The task is to find a crystal with a formation energy of 0.622 eV/atom, within 0.070 eV/atom, among 12 crystals of space group Cm that contain carbon. Calculations run one by one with r2SCAN in GPAW.

The table lists the mean atomic mass of all candidates, known beforehand.

```
candidate      mean atomic mass (u)
Si2Ge3SnC6                       39
Si2Ge3C7                         30
Si4Ge4SnC                        53
TiNbCN                           42
Hf5PCN3                          98
Si5Ge2Sn2C                       54
Si7Ge3C2                         37
Si3Ge2C7                         26
HfSi2Ge2C                        65
Si5Ge4SnC2                       48
V2W2BC3                          65
Ta2NbWMo2C3N3                    76
```

Earlier results for crystals of space group Cm that contain carbon show a trend. Those with a higher mean atomic mass mostly have a lower formation energy. This guides the choice of the next candidate. The search starts with HfSi2Ge2C, which gives 0.163 eV/atom. The value is too low, so the search moves to a lower mean atomic mass. Si4Ge4SnC has 53 u, and its result is 0.211 eV/atom. That is too low. Next comes a crystal with a lower mean atomic mass: TiNbCN, at 42 u. It gives −1.242 eV/atom. TiNbCN went the wrong way. So the mean atomic mass alone does not decide the result. The search continues. To bring the value up we choose a lower mean atomic mass: Si3Ge2C7 has 26 u and gives 0.584 eV/atom. The target was 0.622 eV/atom. This crystal meets it. No further candidates are needed.